The question is at which biaxial strain in the (11-20) plane the strain normal to the plane of Sc3GaCu2O8 (R-3m) reaches 1.243 %, within 0.300 %. I answered it with MACE-MPA-0 calculations in MACE. The runs are limited to -3, -1.5, +1.5 and +3 %.

At +1.5 %, the first result is -1.209 %.

Right now the value is too low. Since a crystal that is stretched in a plane usually gets thinner across it, I moved to -1.5 %. The value there is 1.334 %.

This is close enough to 1.243 %. The search ends after two runs.

By interpolation between the runs, 1.243 % falls at about -1.39 %.